From 16 films with (110) faces, a crystal with a surface energy of 1.146 J/m², within 0.090 J/m², was sought. Each candidate was calculated individually with PBEsol in GPAW 26.7.0.

For each candidate, the mean nearest-neighbour distance was already available from earlier calculations and is listed here.

```
candidate       crystal structure    film  mean nearest-neighbour distance (Å)
Li3Au(110)                  Fm-3m   8.8 Å                                2.678
Cd2TeSe(110)               Pmn2_1   8.0 Å                                2.585
TiRu(110)               CsCl type  17.2 Å                                2.601
RhPSe(110)                  P2_13   8.2 Å                                2.292
Al2NiCu(110)               P4/mmm   4.1 Å                                2.467
SiSn3(110)                  I-42d   5.6 Å                                2.851
NaI(110)                rock salt   9.0 Å                                3.087
MnAl(110)                  P4/mmm   3.9 Å                                2.570
ZnO(110)                rock salt   4.5 Å                                2.080
ZrVC2(110)                 P4/mmm   6.7 Å                                2.117
MgSc(110)               CsCl type  12.6 Å                                3.044
LiGa2Ir(110)              Heusler   8.5 Å                                2.564
Cs2NaScI6(110)              Fm-3m   8.4 Å                                3.079
W6C5(110)                    C2/m   8.7 Å                                2.022
Li3Cd(110)                  Fm-3m  11.6 Å                                2.781
CdSe(110)             zinc blende  12.9 Å                                2.593
```

For films with (110) faces, previous results indicated that a larger mean nearest-neighbour distance was mostly accompanied by a lower surface energy. This trend was used to choose the next candidate.

1. The search began with CdSe(110), which gave 0.344 J/m².
2. As the last result was too low, the search moved to a smaller mean nearest-neighbour distance and took RhPSe(110) (2.292 Å), giving 1.939 J/m².
3. The straight line through the previous two results reached the target at a mean nearest-neighbour distance of about 2.442 Å. Among those left, Al2NiCu(110) was nearest, at 2.467 Å, and its result was 1.514 J/m².
4. Since the value exceeded the target, the next candidate had a larger mean nearest-neighbour distance. This was Cd2TeSe(110) (2.585 Å), which gave 0.532 J/m².
5. Fitting a straight line to the last two points gave a mean nearest-neighbour distance of roughly 2.511 Å for the target. The candidate nearest to this, LiGa2Ir(110) (2.564 Å), gave 1.155 J/m².

This crystal met the requirement, and the search ended after five runs.